Target: a minimum direct gap of 2.84 eV for In2Ge2O7 (C2/m), to within 0.01 eV. Variable: pressure. Calculations: r2SCAN, VASP 6.6.1. Calculations are available only at 0, 1.5, 3 and 6 GPa.

At 0 GPa, the calculation yields 2.68 eV. The value from the first run, taken at the outermost setting, was too low. This left one side of the range open, and 1.5 GPa was tried next, with the result 2.77 eV. A straight line through the last two results puts the target near 2.7 GPa. At 3 GPa, the nearest setting available, the value is 2.84 eV. This satisfies the tolerance for the target value 2.84 eV, and the search ends after three runs.

Below, each run described above appears in the order it was made.

| pressure (GPa) | minimum direct gap (eV) |
|---|---|
| 0 | 2.68 |
| 1.5 | 2.77 |
| 3 | 2.84 |